# Search among crystals of four elements for a chosen volume per atom

Among 12 crystals of four elements, which has a volume per atom of 19.7 Å³, within 0.6 Å³? To find out, we calculated the volume per atom of one candidate at a time with r2SCAN in the unnamed code.

The table below lists the mean atomic mass of each candidate, which is already known.

\begin{tabular}{lrr}
\hline
candidate & structure & mean atomic mass (u) \\
\hline
MgAlPO5 & P2\_1/c & 20.3 \\
GaIn5SbAs5 & P3m1 & 95.0 \\
MgSiSbAs & P-4 & 62.3 \\
FeCoRuGe & R-3m & 72.1 \\
Zr2TiPb3O9 & Amm2 & 66.4 \\
LiNb2HO6 & R3 & 29.0 \\
BaSrHf2O6 & Pmm2 & 67.8 \\
Mg2ZrTi3O10 & Cm & 27.7 \\
MgCo6Si4Ge2 & P3m1 & 48.9 \\
MgPbAsP & I2\_12\_12\_1 & 84.4 \\
CdPb2SeS2 & P-3m1 & 111.7 \\
LiY3Mg3Ag2 & Amm2 & 62.5 \\
\hline
\end{tabular}

Among crystals of four elements, a higher mean atomic mass mostly goes with a larger volume per atom, according to earlier results. This guides which candidate to try next.

1. The first candidate is GaIn5SbAs5, whose volume per atom comes out as 28.6 Å³.
2. This is above the target, so we turned to MgSiSbAs, whose mean atomic mass of 62.3 u is lower. Its result is 26.5 Å³.
3. Since the result is too high, we moved to a lower mean atomic mass and calculated LiNb2HO6 (29.0 u), obtaining 9.7 Å³.
4. The linear estimate based on the last two results is a mean atomic mass of about 48.8 u. We therefore calculated MgCo6Si4Ge2, whose mean atomic mass of 48.9 u is the closest among those left, and obtained 12.0 Å³.

We ended the search at this point. Both the values obtained so far and the rule used to pick candidates indicate that the wanted crystal should have a mean atomic mass between 48.9 u and 62.3 u. No candidate left untried lies in this window. The nearest value came from MgSiSbAs (26.5 Å³).